The aim is to find the share of Y replaced by La at which the shear modulus of YAs (rock salt) reaches 43.7 GPa, within 0.7 GPa. This is determined by calculations with PBEsol in VASP 6.6.1. Runs can be performed at 0, 25, 75 and 100 %, and at no other setting.

The search starts at 0 %, with a result of 55.1 GPa. The first run used the extreme setting at one end of the available range, and its value was already too high. Only settings on one side of it could therefore bring the value down, and the next run used 25 %, which gave 50.4 GPa.

From a straight line through the two latest runs, the target lies at about 61 %. The nearest setting available is 75 %. It gives 43.8 GPa. This is within the tolerance, and the search was stopped after three runs.